Among 13 films with (010) faces, we seek an ionisation energy of 6.84 eV, allowing a deviation of 0.10 eV. Calculations with r2SCAN+rVV10 in the unnamed code proceed one candidate at a time. Previous calculations provide the band gap of all candidates, and the following table summarizes them.

```
candidate       crystal structure    film  band gap (eV)
MgVO3(010)                   Cmcm  15.2 Å            1.5
HfO2(010)                    Pnma   8.2 Å            4.3
Si2N2O(010)                Cmc2_1  11.0 Å            3.7
Pb3SeS2(010)                 Immm   9.0 Å            1.1
ZrTi3O8(010)                 Cmmm  10.0 Å            1.9
LaTaO4(010)                  P2/c  17.0 Å            4.4
PdS2(010)                    Pbca   5.6 Å            0.7
ScAl2InO6(010)             P2_1/c   7.7 Å            2.2
YSc2In2N5(010)               Imm2   4.6 Å            1.3
SiGeN2O(010)                   Cm   7.5 Å            2.1
CoP2(010)                  P2_1/c  11.1 Å            0.2
FeAsSe(010)                P2_1/c   5.8 Å            0.3
TaInO4(010)                  P2/c  11.6 Å            3.7
```

Among films with (010) faces, a larger band gap mostly goes with a higher ionisation energy, as earlier results show. The search uses this relation to choose its candidates.

A first calculation, for PdS2(010), returns 5.71 eV.

Too low a value calls for a larger band gap. With 2.2 eV, ScAl2InO6(010) fits, and its calculation yields 6.05 eV.

The value lies below the target. We therefore choose Si2N2O(010), with a larger band gap of 3.7 eV, and obtain 6.80 eV.

The result meets the target of 6.84 eV, so this crystal is the one sought.